Out of 13 crystals of space group F-43m that contain sulfur, we look for one with a lattice parameter a of 9.705 Å, within 0.050 Å, and compute the lattice parameter a one candidate at a time with PET-OMat-S in UPET.

For each candidate, the mean atomic mass is already known. Here it is:

```
candidate  mean atomic mass (u)
V4GaS8                    40.77
V4GeS8                    40.99
LiLu4InS8                 77.01
ZnFeCo4S8                 43.82
LiLu4AlS8                 70.73
ZnCo4CuS8                 44.37
GaFe4S8                   42.28
LiLu4GaS8                 73.79
Cu6BiPS8                  54.86
ReTeS                    115.29
NiPdRh4S8                 59.52
AlW4S8                    78.37
ZnCr4CdS8                 45.88
```

We lean on a trend from earlier results. In crystals of space group F-43m that contain sulfur, the ones with a higher mean atomic mass mostly show a larger lattice parameter a, and that tells us where to look.

The first candidate is ZnCr4CdS8, which gives 10.181 Å. Too high. We move to a lower mean atomic mass and take V4GaS8, whose mean atomic mass is 40.77 u. It gives 9.722 Å. Here we find it: this is the crystal we are after.